Sought: a crystal among 10 crystals of space group C2/m that contain nitrogen whose density is 7.620 g/cm³, within 0.300 g/cm³. The density is obtained with PET-OMat-S in UPET, for one candidate at a time. Below, the mean atomic mass, already known for every candidate, is listed.

```
candidate	mean atomic mass (u)
Y3Ga4N7	46
ZrTiN2	42
YSc7N8	32
YSc6AlN8	31
HfMoN2O2	56
Y2ScAl2InN6	40
Hf3TiNb2N6	71
V3Cr2N5	33
ZrHf2C2N	81
Hf6CN5	96
```

A trend known from earlier results for crystals of space group C2/m that contain nitrogen was used: a higher mean atomic mass mostly goes with a higher density.

1. The calculation for the first candidate, Y2ScAl2InN6, yields 5.472 g/cm³.
2. A crystal with a higher mean atomic mass is required, as the last value is too low. HfMoN2O2, whose mean atomic mass is 56 u, yields 6.563 g/cm³.
3. A straight line through the last two results puts the target at a mean atomic mass of about 72 u. Of the remaining candidates, Hf3TiNb2N6 comes closest (71 u), and it gives 10.567 g/cm³.

The search is concluded without a match. From the results obtained and the rule used to guide the search, the wanted crystal is expected to have a mean atomic mass between 56 u and 71 u, but none of the untried candidates falls within this interval. The closest value found was that of HfMoN2O2, 6.563 g/cm³.